### Determination of the thickness of a film with (100) faces required for a given electron affinity of CdHgS2 (Pna2_1)

We determine the thickness of a film with (100) faces for which the electron affinity of CdHgS2 (Pna2_1) comes to 3.8 eV, within 0.1 eV, by a sequence of calculations with TASK in VASP. The structures used here are those obtained earlier by relaxation with HSE06. At settings other than 3.6, 7.2, 10.8 and 14.3 Å, no runs could be done.

A first run is made at 14.3 Å. It gives 4.1 eV. The value from the first run is too high, and that run used the extreme setting. Accordingly, the search continues on the one remaining side with 10.8 Å, which gives 4.0 eV. Since the result moved toward the target without reaching it, the next run is made further on, at 7.2 Å. It yields 3.8 eV. The deviation from the target is now within the tolerance, and the search is concluded.